### Finding the pressure that gives Na2HgGeO4 (Pmm2) a chosen volume per atom

This section determines the pressure that brings the volume per atom of Na2HgGeO4 (Pmm2) to 11.783 Å³ within 0.020 Å³. The calculations use PBEsol in VASP 6.6.1. The setting must come from the list 0, 1.5, 3 and 4.5 GPa, as these are the only values at which a run is possible.

The first run, at 0 GPa, gives 11.936 Å³.

The value so far is too high. Since pressure lowers the volume per atom, the next run moves to 1.5 GPa, which gives 11.771 Å³.

The value falls within the tolerance, which concludes the search.

Interpolating between the runs, we expect exactly 11.783 Å³ at about 1.39 GPa.